Finding a target density among crystals that contain arsenic

Which of 14 crystals that contain arsenic has a density of 6.1 g/cm³, within 0.2 g/cm³? We calculate the density one candidate at a time with PET-OMAD-S in UPET. The mean atomic mass is known beforehand for every candidate, as the table shows.

```
candidate     structure  mean atomic mass (u)
CuAgAs2S2        Pmc2_1                  64.2
Al4InAs3P2          R3m                  50.9
Ga3BAs4             R3m                  65.0
In4SbAs3             Cm                 100.7
Al3InAs4             Pm                  61.9
Nb2BAs         P6_3/mmc                  67.9
Ga4SbAs2P         P-42m                  72.7
SbAs3                Pm                  86.6
Ga6As5N            P31m                  67.2
Ta5SbAs3             Cm                 139.0
Al4As3P           I-42m                  45.5
Al6AsP5              Pm                  32.6
Ga4AsN3            P3m1                  49.5
BAs         zinc blende                  42.9
```

Earlier results on crystals that contain arsenic guide the search. In that group, crystals whose mean atomic mass is higher mostly have a higher density.

Ga4SbAs2P comes first. Its density is 5.2 g/cm³. The value lies below the target, so the next candidate has a higher mean atomic mass: SbAs3 at 86.6 u, giving 6.2 g/cm³. With this the target 6.1 g/cm³ is reached, and this crystal is our answer. The search uses two runs.